## Biaxial strain in the (0001) plane as a handle on the volume per atom of Cd4TeSe2S (P3m1)

For Cd4TeSe2S (P3m1), the task is to tune the biaxial strain in the (0001) plane until the volume per atom is 27.55 Å³ to within 0.08 Å³. The calculations were done with Stillinger-Weber in LAMMPS. Keep in mind that runs are only possible at -2, -1, 0, +1 and +2 %, so the answer has to be one of those settings.

First run: 0 %, giving 28.39 Å³.

The current value is too high, and stretching a crystal usually gives it more volume. That makes −2 % the sensible next step. It gave 27.60 Å³. That sits within the tolerance of the target, so no further runs are needed. Total: two runs.